### Search among crystals that contain aluminium for a set formation energy

Which of 10 crystals that contain aluminium has a formation energy of -0.3387 eV/atom, to within 0.0400 eV/atom? Each candidate is calculated in turn with MACE-MPA-0 in MACE.

For reference, the table below lists the volume per atom of every candidate from previous calculations.

```json
[
  {"candidate": "LiAl7 (P-6m2)", "volume per atom (Å³)": 16.429},
  {"candidate": "Li4AlAgPd2 (R-3m)", "volume per atom (Å³)": 14.201},
  {"candidate": "Nb4VAlN6 (P3m1)", "volume per atom (Å³)": 10.187},
  {"candidate": "TaAl12 (Im-3)", "volume per atom (Å³)": 16.835},
  {"candidate": "InAlN2 (Pmmn)", "volume per atom (Å³)": 10.774},
  {"candidate": "NaAlGaAgO4 (P-3m1)", "volume per atom (Å³)": 12.064},
  {"candidate": "ScAlAg2 (Heusler)", "volume per atom (Å³)": 18.052},
  {"candidate": "AlGa4As4P (Imm2)", "volume per atom (Å³)": 22.994},
  {"candidate": "AlGaBN3 (P3m1)", "volume per atom (Å³)": 9.392},
  {"candidate": "AlCu (R-3m)", "volume per atom (Å³)": 13.676}
]
```

For crystals that contain aluminium, previous results suggest that the formation energy is mostly higher when the volume per atom is larger, and the candidates are chosen with this in mind. The first calculation, for TaAl12, gives a formation energy of -0.0829 eV/atom. This is too high, so a crystal with a smaller volume per atom is tried next: Li4AlAgPd2, whose volume per atom is 14.201 Å³. It gives -0.3630 eV/atom. With this result the crystal sought has been found, and the search ends.